Question: at which biaxial strain in the (010) plane does the in-plane stress of SiGe8SnC2 (Cm) reach -1.476 GPa, within 0.300 GPa? Calculations with PET-MAD-S 1.6 in UPET 0.3.1 answer it. We can run at -1.6, -0.8, +0.8 and +1.6 % only.

First run at -1.6 %: -3.049 GPa. More stretching needs more tensile stress. With the current value too low, the next setting is -0.8 %, which yields -1.476 GPa. The run at -0.8 % gives -1.476 GPa, which meets the target of -1.476 GPa.